Which of the crystals that contain vanadium has the formation energy I am after

Question for this entry: which of the 12 crystals that contain vanadium reaches a formation energy of -0.2449 eV/atom (within 0.0400 eV/atom)? Each candidate gets its own MACE-MPA-0 calculation in MACE.

I collected the mean nearest-neighbour distance of the candidates from earlier calculations:

| candidate | structure | mean nearest-neighbour distance (Å) |
|---|---|---|
| ScVAl2 | Pmmm | 2.721 |
| TaVW2 | P4/mmm | 2.749 |
| Hf2VNi | P4/mmm | 2.802 |
| VMoN | I4_1md | 2.069 |
| Ti2V3MoN6 | P3m1 | 2.081 |
| VSn2 | P6_422 | 2.896 |
| V2MnCoAs2 | R3m | 2.374 |
| V2FeMo | Heusler | 2.582 |
| TaVBe2B2 | P-6m2 | 2.039 |
| HfVN2 | P4/mmm | 2.184 |
| VPd3 | Cu3Au type | 2.766 |
| V3MoSi2 | Fmm2 | 2.453 |

For crystals that contain vanadium, earlier results suggest that when the mean nearest-neighbour distance is larger, the formation energy is mostly higher as well. That guides my next pick.

I started with Hf2VNi and got -0.1656 eV/atom. The result is above the target, so I picked VPd3, with a smaller mean nearest-neighbour distance of 2.766 Å. Result: -0.2341 eV/atom. This is within tolerance, so the search ends here after two runs.